### Films with (111) faces screened for a given ionisation energy

Calculations with PBEsol in GPAW were made, one candidate at a time, to find which of 14 films with (111) faces had an ionisation energy of 7.897 eV within 0.200 eV. The table below lists the band gap of each candidate, taken from earlier calculations.

\begin{tabular}{lrrr}
\hline
candidate & crystal structure & film & band gap (eV) \\
\hline
CaClF(111) & – & 8 Å, F at the surface & 4.7 \\
C(111) & diamond & 4.1 Å, H-capped & 3.0 \\
Si3Cl(111) & – & 9 Å, H-capped, Cl at the surface & 0.8 \\
Mg2Si(111) & – & 15 Å, Mg at the surface & 0.4 \\
Na2S(111) & – & 11 Å, Na at the surface & 2.4 \\
Cs2TiCl6(111) & Fm-3m & 11.8 Å & 2.3 \\
SrF2(111) & – & 10 Å, F at the surface & 6.5 \\
Ca2OsH6(111) & Fm-3m & 12.4 Å & 2.7 \\
Na2O(111) & antifluorite & 19.2 Å & 1.7 \\
Rb2SnBr6(111) & Fm-3m & 6.1 Å & 1.7 \\
Si4H(111) & – & 13 Å, H-capped, H at the surface & 0.9 \\
CaF2(111) & fluorite & 6.2 Å & 6.7 \\
Sr3Cl2F4(111) & – & 10 Å, Cl at the surface & 5.3 \\
Ge(111) & diamond & 19.7 Å, H-capped & 0.2 \\
\hline
\end{tabular}

Previous results for films with (111) faces indicated that the ionisation energy mostly rose with the band gap, those with a larger band gap having a higher ionisation energy. The search followed this. C(111) came first and gave an ionisation energy of 4.074 eV. The result was too low. Next came CaF2(111), with a larger band gap of 6.7 eV, which gave 8.061 eV. This crystal met the target within the tolerance, so the search ended here.